Using r2SCAN in VASP, we look for the biaxial strain in the (001) plane that brings the density of GeO2 (Pccn) to 3.55 g/cm³, allowing a tolerance of 0.01 g/cm³. Calculations are available only at the following settings: 0, +1.5, +3 and +4.5 %.

The first run, at 0 %, gives 3.61 g/cm³. The current value is too high, and the physics offers a clear guide here: stretching a crystal usually lowers its density. Following this, the search turns to +3 %, where the value is 3.54 g/cm³. This meets the target of 3.55 g/cm³ within the tolerance, which concludes the search after two runs.